Finding the share of Ga replaced by In that gives Al2Ga3Sb5 (Cm) a target density

This page tracks a search for the share of Ga replaced by In that brings the density of Al2Ga3Sb5 (Cm) to 5.171 g/cm³ within 0.007 g/cm³, with each run done in UPET 0.3.1 at the PET-OMAD-S level. Because runs can only be done at 0, 16.7, 50, 83.3 and 100 %, the question has to be settled at one of these settings.

A first run at 0 % comes out at 5.034 g/cm³. Since the extreme setting we began with gave a value that was too low, the search could only proceed in one direction. Running 50 % next gave 5.117 g/cm³. Drawing a straight line through the last two results puts the target near 83 %, so we run at 83.3 %, the closest setting available, and get 5.157 g/cm³. A linear estimate based on the last two runs suggests about 95 %, so the next run is at 100 %, which comes out at 5.175 g/cm³. That is close enough to the target of 5.171 g/cm³, and no further runs are needed.

Taken together, the calculations above make up the following sequence of runs.

| share replaced (%) | density (g/cm³) |
|---|---|
| 0 | 5.034 |
| 50 | 5.117 |
| 83.3 | 5.157 |
| 100 | 5.175 |